At which share of Se replaced by S does the formation energy of AlGaIn2Se6 (R3) come to −0.6322 eV/atom, within 0.0060 eV/atom? Calculations with PET-OMat-S, run in UPET 0.3.1, are used to answer this. Only the settings 0, 33.3, 50, 83.3 and 100 % can be used for runs.

First, 50 % is tried, giving −0.5615 eV/atom. This is too high. With one run, the direction is not yet known, so a second run is made at 0 %, giving −0.5111 eV/atom. The step went the wrong way, so 100 %, on the other side, is tried next. It gives −0.6281 eV/atom. This is within the tolerance of the target, and the search ends.